I am looking for the share of Ge replaced by Pb at which the lattice parameter a of GeO2 (rutile) comes to 4.4415 Å (within 0.0080 Å), using PET-OMAD-S in UPET. Runs are possible only at 0, 6.25, 12.5 and 25 %, so the answer has to come from these settings.

My first calculation was at 25 %. The result is 4.5861 Å.

Since the first value, taken at one end of the available settings, was too high, the remaining candidates all lie on a single side. Next comes 12.5 %, and it gives 4.5121 Å.

From a straight line through the two most recent points, the target should be near 0.6 %. Running at 0 %, the closest available setting, gives 4.4266 Å.

Between 0 % and 12.5 % the value must pass the target, so I calculated at 6.25 % next and got 4.4654 Å.

Neither 0 % nor 6.25 % gives a result within the tolerance, although they are neighbouring settings and the target of 4.4415 Å lies between their results. The nearest I can get is 0 %, with 4.4266 Å. By a straight line between the two results, the target would be reached at about 2.4 %.

Below is the full list of my runs up to this point, given in the order I ran them.

| share replaced (%) | a (Å) |
|---|---|
| 25 | 4.5861 |
| 12.5 | 4.5121 |
| 0 | 4.4266 |
| 6.25 | 4.4654 |